# A search through films with (111) faces that contain aluminium for a given surface energy

The task is to pick out, among 8 films with (111) faces that contain aluminium, one with a surface energy of 1.40 J/m², within 0.02 J/m². Each candidate is calculated in turn with PBEsol in VASP 6.6.1. What earlier calculations tell us about the mean nearest-neighbour distance of the candidates is summarised in this table.

```
candidate   crystal structure    film  mean nearest-neighbour distance (Å)
Al2Cu(111)       antifluorite  16.5 Å                                 2.47
TiAl2(111)           fluorite  17.8 Å                                 2.63
Al2Au(111)       antifluorite  17.3 Å                                 2.58
LiAl3(111)         Cu3Au type   6.9 Å                                 2.81
Al3Ag(111)         Cu3Au type   9.3 Å                                 2.82
Al3Rh(111)         Cu3Au type  11.1 Å                                 2.63
HfAl3(111)         Cu3Au type  21.1 Å                                 2.83
Al2Pt(111)       antifluorite  13.6 Å                                 2.52
```

In earlier calculations on films with (111) faces that contain aluminium, a larger mean nearest-neighbour distance has mostly been accompanied by a lower surface energy, which gives the search a sensible direction. The first candidate is Al3Ag(111), and its surface energy comes out at 0.73 J/m². That is too low, so the next candidate should have a smaller mean nearest-neighbour distance: Al2Cu(111), with 2.47 Å. It gives 1.39 J/m². With that, the target of 1.40 J/m² is met within the tolerance, and the search has found its crystal after two runs.